The task is to find the pressure at which Eu (bcc) has a volume per atom of 26.28 Å³, within 0.70 Å³. The runs use PBEsol in the unnamed code. The set of possible settings is fixed. It consists of -2, -1, 0, 0.3, 0.7, 1.5, 3, 5, 7.5 and 10 GPa.

First run: -1 GPa, giving 40.62 Å³. Because pressure lowers the volume per atom and the current value is too high, the next setting to try is 0.3 GPa. This yields 37.25 Å³. A straight line through the last two runs reaches the target at about 4.53 GPa. The nearest available setting is 5 GPa. It gives 30.61 Å³. By a linear estimate the target lies near 8.06 GPa. The nearest setting available is 7.5 GPa. Result: 28.48 Å³. Draw a straight line through the last two results. It meets the target at roughly 10.08 GPa. Next run: 10 GPa, giving 26.68 Å³. The result is close enough to the target 26.28 Å³. No further run is needed.